At which pressure does the lattice parameter a of Re2Mo2SeS7 (P3m1) reach 3.196 Å, within 0.001 Å? I answer this with r2SCAN+D3(BJ) calculations in the unnamed code. Runs are available at 0, 0.5, 1 and 1.5 GPa and at no other settings.

Run one, at 0 GPa: 3.215 Å. My current result is too high, and pressure usually shortens the lattice parameters. I therefore chose 1 GPa and obtained 3.199 Å. The value moved the right way but stopped short, so I try 1.5 GPa, further along. It gives 3.192 Å. The search ends without a match. Results for 1 GPa and 1.5 GPa, adjacent settings, fall on either side of 3.196 Å, and both are outside the tolerance. 1 GPa comes closest at 3.199 Å. Interpolating linearly between them, I estimate the target setting at about 1.21 GPa.